The aim is to find the strain along [010] under uniaxial stress at which the density of TiW (Cmmm) reaches 11.997 g/cm³, within 0.010 g/cm³. Calculations with PBE in CP2K 2026.2 are used to answer this. Only the settings -3, -1.5, 0, +1.5 and +3 % were available for the runs.

The first run, at +1.5 %, gives 11.862 g/cm³. At this point the result is too low. It is known that stretching a crystal usually lowers its density. This points the search toward 0 %, where the value is 11.917 g/cm³.

From the last two runs, a linear estimate puts the target at about -2.2 %. The closest setting available is -1.5 %, and there the result is 11.974 g/cm³. Since the change was in the right direction but too small, the next calculation goes further, to -3 %, and gives 12.030 g/cm³. Both neighbouring settings, -3 % and -1.5 %, miss the tolerance, although the target of 11.997 g/cm³ lies between their results. The search therefore reports -1.5 % as the closest, with 11.974 g/cm³. Interpolating linearly between the two results gives an estimate of about -2.1 %.